Target for this search: a band gap of 1.40 eV, within 0.10 eV, among 11 crystals that contain gallium. The candidates are calculated one by one with r2SCAN0 in VASP. Earlier calculations provide the volume per atom for every candidate, as given in the following table.

| candidate | volume per atom (Å³) |
|---|---|
| GaAs (wurtzite) | 22.3 |
| GaP (zinc blende) | 20.0 |
| Mg2GaIn3O8 (R-3m) | 12.0 |
| GaInAs2 (P3m1) | 25.1 |
| YGaN2 (R-3m) | 11.8 |
| Mg2Al3GaO8 (R-3m) | 9.5 |
| GaAgSe2 (P-4m2) | 24.5 |
| AgGaS2 (P-4m2) | 21.3 |
| GaAgTe2 (P-4m2) | 30.3 |
| GaInN2 (R-3m) | 10.8 |
| GaSb (zinc blende) | 28.2 |

Among crystals that contain gallium, a larger volume per atom has in earlier results mostly gone with a smaller band gap, and the selection is made accordingly.

First, GaP was calculated, giving 3.06 eV. As the value is too high, the search moved to a larger volume per atom, choosing GaInAs2 (25.1 Å³). The calculation gave 1.36 eV. The result matches the target of 1.40 eV, so this is the crystal that was looked for. The search took two runs.